One of 10 crystals with the Heusler structure is to be found whose Young's modulus is 125 GPa, to within 10 GPa. MACE-MPA-0 calculations in MACE treat one candidate at a time.

Earlier calculations give the volume per atom of each candidate:

| candidate | volume per atom (Å³) |
|---|---|
| MgNi2Sn | 14.65 |
| Al2FeCo | 11.61 |
| AgAuPb2 | 24.60 |
| Mg2AgAu | 18.10 |
| AlRu2W | 14.24 |
| Li2LaGa | 20.28 |
| RbLi2Sb | 25.04 |
| SrCaCd2 | 31.37 |
| Li2LuMg | 22.24 |
| TiRu2Sn | 15.27 |

Guide: among crystals with the Heusler structure, earlier results link a larger volume per atom with a lower Young's modulus in most cases. The search starts with SrCaCd2, which gives 40 GPa. Too low, so next a crystal with a smaller volume per atom: RbLi2Sb, at 25.04 Å³. It gives 23 GPa. RbLi2Sb moved the result away from the target, against the rule of thumb. So volume per atom is not all that counts. The search continues. Since the value is too low, the next candidate has a smaller volume per atom: Li2LaGa, with 20.28 Å³. Result: 70 GPa. By a straight line through the last two points, the target lies near a volume per atom of 14.71 Å³. MgNi2Sn, with 14.65 Å³, comes closest and gives 126 GPa. This is the crystal sought, and the search stops here after four runs.